We want a basal-plane product of resistivity and mean free path of 14.86 ×10⁻¹⁶ Ω m² for MoC (WC type), within 0.02 ×10⁻¹⁶ Ω m². The setting to change is the pressure. All runs are PBEsol calculations in the unnamed plane-wave code. The choice is limited to 0, 5, 10, 15 and 20 GPa. A run at a setting in between is not possible.

The first setting is 5 GPa. It gives 14.95 ×10⁻¹⁶ Ω m². We are above the target. To find the direction, we also run at 15 GPa. This gives 14.77 ×10⁻¹⁶ Ω m². The linear estimate from the last two runs is about 10.0 GPa. The closest setting we can use is 10 GPa. There the result is 14.85 ×10⁻¹⁶ Ω m². The value matches 14.86 ×10⁻¹⁶ Ω m² within the tolerance, and no further run is needed.